Finding the pressure that gives GaCuSe2 (chalcopyrite) a chosen density

We look for the pressure at which the density of GaCuSe2 (chalcopyrite) reaches 5.9 g/cm³ within 0.1 g/cm³, and answer this with PBE calculations in the unnamed code. The available settings are 0, 1.8, 4.2, 9, 18, 30, 45 and 60 GPa, and no others.

Our first run uses 1.8 GPa and returns 5.5 g/cm³.

So far the result is too low, and pressure raises the density. The search therefore continues with 18 GPa and obtains 6.5 g/cm³.

A straight line through the last two runs reaches the target at about 8.3 GPa. The nearest available setting is 9 GPa, and it gives 6.0 g/cm³.

The run at 9 GPa gives 6.0 g/cm³, which meets the target of 5.9 g/cm³. The search takes three runs.